Goal: which of 12 crystals of three elements has a Debye temperature of 491.7 K, within 30.0 K? Debye temperature calculated one candidate at a time, with PBE+D3(BJ) in Quantum ESPRESSO. Table of candidates with their known mean atomic mass:

| candidate | structure | mean atomic mass (u) |
|---|---|---|
| GaBP2 | R3m | 35.6 |
| RbCdBr3 | cubic perovskite | 87.5 |
| Al2PN | R3m | 24.7 |
| Ca2LiIn | Heusler | 50.5 |
| B2PN | Cm | 16.7 |
| Li2MgO2 | P-3m1 | 14.0 |
| ZnSiN2 | R3m | 30.4 |
| Ca2LiTl | Heusler | 72.9 |
| Cs2HgSe | Heusler | 136.3 |
| Zn3SeS2 | C222 | 56.5 |
| Ga2AsP | P-4m2 | 61.3 |
| In2AsP | P-4m2 | 83.9 |

We pick using a trend seen before in crystals of three elements. Those with a higher mean atomic mass mostly have a lower Debye temperature. The trend is not assumed beyond crystals of three elements.

Run 1 is Li2MgO2. Its Debye temperature comes out at 933.1 K.

The value is too high. With a higher mean atomic mass of 72.9 u, Ca2LiTl is next and gives 241.4 K.

Linear estimate: mean atomic mass near 51.6 u. Nearest remaining candidate is Ca2LiIn, at 50.5 u. Got 290.0 K.

Under target, so lower mean atomic mass next. Candidate Al2PN, mean atomic mass 24.7 u. Result: 616.9 K.

From the last two results, a straight line points to a mean atomic mass of about 34.6 u. Ran GaBP2 (35.6 u): 608.4 K.

Search stopped. The results so far and the search rule say the wanted crystal should have a mean atomic mass between 35.6 u and 50.5 u. No untried candidate falls in that range. Closest result: GaBP2, with 608.4 K.